Which of these 11 crystals of space group P2_1/m that contain oxygen has a mean nearest-neighbour distance of 2.2213 Å, within 0.0300 Å? To find out, we calculate the mean nearest-neighbour distance candidate by candidate, with PBE in VASP. We already know the mean atomic mass of each crystal, and the table gives these values.

```
candidate      mean atomic mass (u)
LiV2O4                         24.7
CdSnO2                         65.8
HfSnO4                         60.2
LaLuO3                         72.4
LaBO3                          39.5
Y2Si2O7                        31.5
Na2ScPCO7                      20.5
LaYO3                          55.2
Li2TaNbGe2O10                  37.1
HfSiO4                         45.1
Ag2CO3                         46.0
```

For crystals of space group P2_1/m that contain oxygen, earlier results suggest a simple trend: the mean atomic mass and the mean nearest-neighbour distance tend to rise together, so a higher mean atomic mass mostly means a larger mean nearest-neighbour distance. We let this trend guide the search.

1. The first candidate is Ag2CO3, and its mean nearest-neighbour distance comes out as 1.6041 Å.
2. That lies below the target, so we look for a higher mean atomic mass. The choice is LaLuO3, whose mean atomic mass is 72.4 u, and the result is 2.2421 Å.

That matches the target of 2.2213 Å, so this is the crystal we wanted, and the search is complete after two runs.